Locating a required change in volume per atom among titanium-doped crystals that contain tin

Which of these 8 titanium-doped crystals that contain tin reaches a change in volume per atom of −1.053 %, within 0.080 %? Candidates are calculated singly with MACE-MPA-0 in MACE 0.3.16.

From earlier calculations, the candidates have the following values of distance to the site's neighbours.

| candidate | crystal structure | defect | mean distance to neighbours (Å) |
|---|---|---|---|
| ZnSnP2 | I-42d | Ti-doped, cell of 40 atoms | 2.396 |
| SnSiO4 | P-42_1m | Ti-doped, cell of 24 atoms | 1.976 |
| Sc2SnPbO6 | R3 | Ti-doped, cell of 30 atoms | 2.030 |
| Hf5GaSn3 | P6_3/mcm | Ti-doped, cell of 36 atoms | 2.957 |
| V3Sn | Pm-3n | Ti-doped, cell of 32 atoms | 2.901 |
| Ta3Sn | Pm-3n | Ti-doped, cell of 32 atoms | 3.078 |
| MgCu4Sn | F-43m | Ti-doped, cell of 24 atoms | 2.940 |
| Zr2HfSnS2O6 | Fmm2 | Ti-doped, cell of 24 atoms | 1.908 |

Use the trend found earlier for titanium-doped crystals that contain tin: a larger distance to the site's neighbours mostly means a larger change in volume per atom.

1. The search begins with Ti-doped ZnSnP2, giving −0.827 %.
2. To bring the value down, we choose a smaller distance to the site's neighbours. Ti-doped Sc2SnPbO6 has 2.030 Å and gives −0.958 %.
3. Too high, so the next pick has a smaller distance to the site's neighbours: Ti-doped SnSiO4, 1.976 Å, giving −2.180 %.

After three runs, the search for −1.053 % stops without a match. The results and the search rule require a distance to the site's neighbours between 1.976 Å and 2.030 Å, and none of the remaining candidates lies in that interval. The nearest value found was −0.958 %, for Ti-doped Sc2SnPbO6.